For W2MoN3 (P3m1), I searched for the biaxial strain in the (0001) plane that gives a density of 11.85 g/cm³ within 0.03 g/cm³, using calculations with AM05 in SIESTA 5.4.2. The settings available to me were -2, -1, 0, +1 and +2 %, and no others.

My first run, at -1 %, gave 12.30 g/cm³. The value so far was too high. Since stretching a crystal usually lowers its density, I moved to +1 %, which gave 11.99 g/cm³. A straight line through the last two runs reaches the target at about +1.9 %. The nearest setting I could use was +2 %, and it gave 11.84 g/cm³. That is close enough to the target of 11.85 g/cm³, and the search ended after three runs.

The table below lists all of my runs in the order I made them.

\begin{tabular}{lr}
\hline
strain (\%) & density (g/cm³) \\
\hline
-1 & 12.30 \\
1 & 11.99 \\
2 & 11.84 \\
\hline
\end{tabular}